This section asks what biaxial strain in its plane brings the ionisation energy of Sn4TeSe3 (single layer) to 4.753 eV. A tolerance of 0.010 eV applies, and the calculations use r2SCAN in VASP 6.6.1. Runs can be carried out at 0, +0.75, +1.5 and +2.25 %, and at no other setting.

The search begins at 0 %, which yields 4.571 eV.

The first run used an extreme setting, and its value was too low. Only settings on one side therefore remain. The next run uses +0.75 %. It gives 4.664 eV.

The last two runs define a straight line that meets the target at roughly +1.47 %. The setting +1.5 % lies closest to this. It gives 4.757 eV.

With this value the target is reached within the tolerance. The search is complete.